## Volume per atom of GaP (zinc blende) as a function of share of P replaced by As

The question addressed is at which share of P replaced by As the volume per atom of GaP (zinc blende) comes to 21.81 Å³, within 0.10 Å³. It is answered with SCAN calculations in VASP. Runs are possible only at the following settings: 0, 50, 75 and 100 %.

The initial calculation is performed at 100 % and yields 22.66 Å³. 50 % was chosen next and gave 21.40 Å³. It was selected because the first run, made at an extreme setting, gave a value that was too high, which leaves only the settings on one side. A straight line through the last two runs reaches the target at about 66 %. The nearest available setting, 75 %, gives 22.11 Å³. 21.81 Å³ is bracketed by the results for 50 % and 75 %, two neighbouring settings, but neither result is within the tolerance, so no setting is found. The nearest result, 22.11 Å³, was obtained for 75 %. Interpolation along a straight line between the two gives about 64 %.